The question addressed here is what pressure gives MgTiO3 (R-3c) a mean nearest-neighbour distance of 1.957 Å, allowing a deviation of 0.002 Å. It is answered by calculations with rigid-ion Morse in LAMMPS 22 Jul 2025. The available settings are limited to 0, 3, 6 and 12 GPa.

At 0 GPa, the initial calculation yields 1.963 Å. The result up to this point is too high. Given that pressure usually brings the atoms closer together, the setting 6 GPa is taken next, and it gives 1.945 Å.

According to a straight line through the last two values, the target should be met at roughly 2.0 GPa. The run at 3 GPa, the nearest setting available, gives 1.954 Å. Neither 0 GPa nor 3 GPa, the two neighbouring settings whose results enclose 1.957 Å, comes within the tolerance. The nearer result belongs to 3 GPa and amounts to 1.954 Å. A linear estimate between the two points gives about 2.0 GPa for the target.